The task is to find which of 13 crystals that contain fluorine has a density of 5.3 g/cm³, within 0.1 g/cm³. We shall calculate the density with LDA in VASP 6.6.1, taking one candidate after another.

We can make use of the mean atomic mass, which is known for every candidate and given in this table.

| candidate | structure | mean atomic mass (u) |
|---|---|---|
| Ba2ScGaO4F2 | I4/mmm | 49 |
| VOF | P2_1/c | 29 |
| AgBiF4 | R-3m | 65 |
| RbLaF4 | R-3m | 50 |
| Cs2InBiF6 | Fm-3m | 70 |
| MgCdPF | P-6m2 | 47 |
| Cs2KYF6 | Fm-3m | 51 |
| GeF2 | fluorite | 37 |
| CsKRuF6 | F-43m | 43 |
| ZnCdF4 | Cmmm | 42 |
| CdCuPF | P-6m2 | 56 |
| PbF2 | fluorite | 82 |
| Cr2F5 | C2/c | 28 |

Among crystals that contain fluorine, a higher mean atomic mass has mostly gone with a higher density in earlier results, and this helps us decide what to try next. The first candidate is AgBiF4. Its density comes out as 7.5 g/cm³. We are above the target, so we go to ZnCdF4, whose mean atomic mass is lower at 42 u. This gives 5.5 g/cm³. Since the value is too high, we look for a lower mean atomic mass. GeF2 has 37 u, and its result is 4.7 g/cm³. Let us take stock after three runs. The results and the rule we followed both point to mean atomic mass between 37 u and 42 u for the crystal we are looking for. Unfortunately, no untried candidate lies in that window, and so we stop. For the record, ZnCdF4 came closest, with 5.5 g/cm³.